### Searching crystals of space group Cm for a target formation energy

We look for a formation energy of -0.137 eV/atom, within 0.030 eV/atom, among 9 crystals of space group Cm. Each candidate is calculated in turn with MACE-MPA-0 in MACE 0.3.16.

Earlier calculations give the following values of mean nearest-neighbour distance for the candidates.

```
candidate   mean nearest-neighbour distance (Å)
GeSnSb2Te5                               2.9122
Ga3InSb4                                 2.7042
Zn4SeS3                                  2.3712
Ga3InP4                                  2.4086
Al6SbAs3P2                               2.4328
Ga3InAs4                                 2.5099
AlGa5P4N2                                2.1524
AlGa2BSb4                                2.4997
ScAl7N8                                  1.9084
```

For crystals of space group Cm, earlier results suggest that mean nearest-neighbour distance and formation energy rise together: a larger mean nearest-neighbour distance usually means a higher formation energy. This is how the candidates are chosen. We start with Ga3InAs4. Its formation energy comes out as -0.306 eV/atom. The result is too low. We move to a crystal with a larger mean nearest-neighbour distance, Ga3InSb4 (2.7042 Å), which gives -0.146 eV/atom. The result is within the tolerance. This is the crystal we were searching for.